Exercise: which of 9 films with (11-20) faces has an electron affinity of 3.625 eV, within 0.030 eV? The electron affinity is calculated with RPBE in VASP 6.6.1, one candidate at a time. The atomic positions and cells had already been relaxed with PBEsol. The table lists the band gap for each candidate. These values come from earlier calculations.

```
candidate       crystal structure             film  band gap (eV)
GaBP2(11-20)                 P3m1            3.5 Å           1.31
Ge3Sn(11-20)                  R3m  8.3 Å, H-capped           0.84
Al2AsP(11-20)                 R3m            3.9 Å           2.14
GaInSb2(11-20)               P3m1            4.5 Å           1.33
AlBSbAs(11-20)                R3m            7.7 Å           0.60
SiGeSn2(11-20)                R3m  4.3 Å, H-capped           1.80
CdSnAs2(11-20)               R-3m            4.0 Å           1.21
AlGaBi2(11-20)               P3m1            6.7 Å           0.16
CuAgBr2(11-20)                R3m            8.1 Å           1.24
```

What do earlier results tell us? For films with (11-20) faces, the electron affinity is mostly smaller when the band gap is larger. We pick candidates with this in mind.

The first candidate is SiGeSn2(11-20). Its electron affinity comes out as 3.066 eV.

This is too low. So we pick a crystal with a smaller band gap: CdSnAs2(11-20), with 1.21 eV. It gives 3.737 eV.

Draw a straight line through the last two points. It meets the target near a band gap of 1.31 eV. The closest remaining candidate is GaBP2(11-20) (1.31 eV). The result is 4.192 eV.

The value for GaBP2(11-20) went away from the target. The band gap is clearly not the only factor. The search continues. We are too high. A crystal with a larger band gap should help. GaInSb2(11-20) has 1.33 eV and gives 3.601 eV.

So this is the crystal we wanted. The search took four runs.